# Screening crystals of space group Pm-3n for a chosen density

Here the question was which of 13 crystals of space group Pm-3n reaches a density of 1.5 g/cm³, to within 0.3 g/cm³. The candidates were done one after another with PBE in VASP.

What we did know from the start is the mean atomic mass of each crystal:

```
candidate  mean atomic mass (u)
GaSb3                     108.8
SnF3                       43.9
Si                         28.1
Ca3As                      48.8
Mg                         24.3
Zr3B                       71.1
GaN                        41.9
P                          31.0
VAs3                       68.9
Sm3Ta                     158.0
GaAs                       72.3
Ru3B                       78.5
Zr3Nb                      91.6
```

A helpful pattern from earlier work on crystals of space group Pm-3n is that those with a higher mean atomic mass mostly have a higher density. We can use that to decide which candidate to try. Starting with Sm3Ta, the calculated density is 9.2 g/cm³. Too high, so the next choice is a crystal whose mean atomic mass is lower. That is SnF3, at 43.9 u, and it comes out at 6.5 g/cm³. The result is above the target. I therefore moved to a crystal with a lower mean atomic mass, namely Mg (24.3 u), which gives 1.7 g/cm³. This crystal is the answer, since its result is within the tolerance of the target.